Target mean nearest-neighbour distance of Sb2Te2S (P3m1): scan over biaxial strain in the (0001) plane

This search looked for the biaxial strain in the (0001) plane at which Sb2Te2S (P3m1) had a mean nearest-neighbour distance of 2.9023 Å, within 0.0010 Å. All runs used PET-MAD-S 1.6+D3(BJ) in UPET. Only the settings -3.6, -2.4, -1.2 and 0 % were accessible to the calculations.

We started at 0 %, which gave 2.9127 Å. The value at that point was too high. Since stretching a crystal usually moves its atoms apart, the next run used -1.2 %, which gave 2.9021 Å. This was close enough to the target, and we stopped the search at that point.